The aim is to find, among 12 crystals of three elements, one with a maximum zone-centre phonon frequency without LO shift of 408.32 cm⁻¹ to within 10.00 cm⁻¹. I compute the maximum zone-centre phonon frequency without LO shift for one candidate at a time using PBEsol+D3(BJ) in VASP.

Earlier calculations give the mean nearest-neighbour distance for each candidate, as summarised below.

| candidate | structure | mean nearest-neighbour distance (Å) |
|---|---|---|
| Ca3CS | Pm-3m | 2.588 |
| Hg2TeSe | R3m | 2.669 |
| LiAlSi | half-Heusler | 2.525 |
| Ca3SeC | Pm-3m | 2.608 |
| MgGeP2 | I-42d | 2.367 |
| Al4SbAs3 | P-43m | 2.476 |
| ZnBeS2 | P-4m2 | 2.150 |
| GaBP2 | P-4m2 | 2.086 |
| Ca3TeC | Pm-3m | 2.642 |
| AlBP2 | P-4m2 | 2.094 |
| AlGa2As3 | P3m1 | 2.429 |
| NaAlH4 | I4_1/a | 1.745 |

For crystals of three elements, earlier results indicate that the maximum zone-centre phonon frequency without LO shift is mostly lower where the mean nearest-neighbour distance is larger. This guides my choice. The first candidate is Ca3CS, for which I obtain 419.15 cm⁻¹. Too high. A crystal with a larger mean nearest-neighbour distance comes next, namely Ca3SeC at 2.608 Å, which gives 403.49 cm⁻¹. The value agrees with 408.32 cm⁻¹ within the tolerance, so this crystal is the answer to the search.